The task is to find the biaxial strain in the (001) plane at which the band gap of Au2C2SN2O (Pm) reaches 2.69 eV, within 0.01 eV. We answer this with TPSSh calculations in VASP. All structures were first relaxed with HSE06+D3 and then used as they were. Calculations are available only at the following settings: 0, +1, +2 and +3 %.

Our first setting is 0 %. The result is 2.66 eV.

Since the first run already sat at one end of the range and fell short, the search can only continue in one direction. The next run uses +1 % and returns 2.69 eV. This meets the target within the tolerance, and the search is complete after two runs.